## Finding the strain along [001] under uniaxial stress that gives Y2SiGeO7 (Cm) a desired uniaxial stress

At which strain along [001] under uniaxial stress does the uniaxial stress of Y2SiGeO7 (Cm) come to 1.643 GPa, within 0.200 GPa? We settle this by calculations with PBE in VASP. Calculations are available only at the following settings: -1.5, -0.75, +0.75 and +1.5 %.

Starting at -1.5 %, the result is -1.598 GPa. With the result too low, we can rely on a simple physical fact: more stretching needs more tensile stress. The setting that this suggests next is -0.75 %, and it gives -0.806 GPa. Drawing a straight line through the two most recent results, the target lies at roughly +1.57 %. At the nearest setting, +1.5 %, the result is 1.668 GPa. Since this agrees with 1.643 GPa within the tolerance, the search is complete after three runs.

The following table gathers the runs described in this section, arranged in the order in which they were performed.

```
strain (%)  uniaxial stress (GPa)
-1.5                       -1.598
-0.75                      -0.806
1.5                         1.668
```